The question is at which pressure the band gap of ScAlIn4N6 (P3m1) reaches 0.910 eV, within 0.010 eV. Calculations with PBEsol in Quantum ESPRESSO are used to answer it. The accessible settings are limited to 0, 5, 10, 15 and 20 GPa, and the answer is therefore confined to these values.

A first calculation was made at 5 GPa. It gave 0.762 eV.

As the value is too low and the direction is not yet known, a second point was calculated at 15 GPa. The result was 0.876 eV.

The last two results, joined by a straight line, indicate roughly 18.0 GPa. At 20 GPa, the closest setting, the result was 0.916 eV.

This result falls within the accepted tolerance around the target of 0.910 eV. No further setting was tested.

All runs mentioned so far are summarised below, in the order they were made.

```
pressure (GPa),band gap (eV)
5,0.762
15,0.876
20,0.916
```